### Which of the crystals that contain antimony has the wanted Fermi velocity

This entry searches 12 crystals that contain antimony for a Fermi velocity of 3.993 ×10⁵ m/s, within 0.300 ×10⁵ m/s. Each candidate is calculated in turn with PBE in GPAW. The mean nearest-neighbour distances of the candidates come from earlier calculations. They are as follows.

| candidate | structure | mean nearest-neighbour distance (Å) |
|---|---|---|
| InSb | C2/m | 3.2813 |
| SbSe | rock salt | 2.9944 |
| CuSbSe2 | R3m | 2.5375 |
| FeSb | NiAs type | 2.5728 |
| TiFeSb | half-Heusler | 2.5812 |
| GeSb | NiAs type | 2.9207 |
| SbBrO2 | P4/mmm | 2.1411 |
| GaSb | NiAs type | 2.9064 |
| NiSb | rock salt | 2.6281 |
| CrSb | NiAs type | 2.7374 |
| AlSb | P4/mmm | 3.0861 |
| MnIrSb | half-Heusler | 2.6446 |

Among crystals that contain antimony, those with a larger mean nearest-neighbour distance mostly have a higher Fermi velocity. The search uses this as a guide.

First candidate: SbBrO2, with a Fermi velocity of 2.331 ×10⁵ m/s.

Below the target. The search turns to CuSbSe2, whose mean nearest-neighbour distance is 2.5375 Å, a larger value. Its result is 3.312 ×10⁵ m/s.

Linear estimate from the last two results: mean nearest-neighbour distance of about 2.8127 Å. Nearest remaining candidate: CrSb, at 2.7374 Å. Result: 4.661 ×10⁵ m/s.

By a straight line through the last two results, the target lies at a mean nearest-neighbour distance of about 2.6384 Å. Among those not yet calculated, MnIrSb is closest, with 2.6446 Å. Its result is 4.107 ×10⁵ m/s.

This crystal is the match. The search took four runs.